# Exercise: the pressure that gives SiO2 (C222_1) a chosen volume per atom

Find the pressure at which SiO2 (C222_1) has a volume per atom of 14.3 Å³, within 0.2 Å³. The runs use MACE-MPA-0 in MACE 0.3.16. The available settings are limited to 0, 1.5, 3 and 4.5 GPa.

We begin at 0 GPa and obtain 15.8 Å³. With the value too high and given that pressure lowers the volume per atom, the search moves to 1.5 GPa. Result: 14.8 Å³. Not far enough yet. The next run, further along at 3 GPa, gives 14.0 Å³. The target 14.3 Å³ falls between the results for the adjacent settings 1.5 GPa and 3 GPa, and neither lies within the tolerance. The closest result is 14.0 Å³, for 3 GPa. A linear estimate gives about 2.4 GPa.